This section determines the share of Zr replaced by Ti that brings the mean nearest-neighbour distance of ZrO2 (P4_2/nmc) to 1.902 Å within 0.001 Å. The calculations use PBE in the unnamed plane-wave code. The calculations cover only the settings 0, 25, 50, 75 and 100 %.

At 50 %, the starting point, the calculation yields 1.905 Å.

The result lies above the target. Since a single run does not show the direction, we try 75 % next and obtain 1.903 Å. This meets the target 1.902 Å within the tolerance and ends the search after two runs.